**Search among crystals that contain lanthanum for a given effective electron mass**

Among 9 crystals that contain lanthanum, one is sought whose effective electron mass lies within 0.03 mₑ of 0.89 mₑ. Each candidate is calculated in turn with PW91 in SIESTA 5.4.2. The table below lists the minimum direct gap of each candidate, taken from earlier calculations.

| candidate | minimum direct gap (eV) |
|---|---|
| La4Se3S2O2 (Amm2) | 1.0 |
| LaVN2F2 (Imma) | 1.3 |
| LaZnPO (P4/nmm) | 0.7 |
| LaScO3 (I4/mcm) | 3.3 |
| KLaHf2O6 (P4/mmm) | 3.6 |
| LaAlBi2O6 (R3) | 2.8 |
| La2BeAs2Te (P-6m2) | 1.6 |
| LaOF (P4/nmm) | 4.6 |
| LaClO (P4/nmm) | 4.1 |

The choice is guided by earlier results for crystals that contain lanthanum: in most of them, a larger minimum direct gap is accompanied by a larger effective electron mass.

1. The search starts with LaScO3, which gives 0.84 mₑ.
2. Too low. Moving to a larger minimum direct gap, the search takes KLaHf2O6, whose minimum direct gap is 3.6 eV, and obtains 0.63 mₑ.
3. Deviation from the rule for KLaHf2O6: result further from target. The minimum direct gap is not all that counts. Search continued. Since the value lies below the target, LaOF is chosen for its larger minimum direct gap of 4.6 eV. Its result is 1.22 mₑ.
4. Estimate (straight line through the last two results): minimum direct gap about 4.0 eV. Nearest remaining: LaClO (4.1 eV). Result: 0.92 mₑ.

This is the crystal that was sought, and the search ends.